We wish to know the biaxial strain in the (100) plane at which the minimum direct gap of TiSiO4 (I4_1md) comes to 1.53 eV, give or take 0.01 eV. Calculations with PBEsol, carried out in VASP 6.6.1, will settle the question. The crystal structures had been relaxed beforehand with PBE. It should be borne in mind that the computations are limited to -1.5, -0.75, 0, +0.75 and +1.5 %.

A first calculation at 0 % yields 1.50 eV.

The result falls short of the target, and one run gives no sense of direction, so the next trial is at +1.5 %. It returns 1.43 eV.

A straight line through the last two runs reaches the target at about -0.64 %. The nearest available setting is -0.75 %, which gives 1.53 eV.

The target is reached at -0.75 %, where the value is 1.53 eV, after three runs.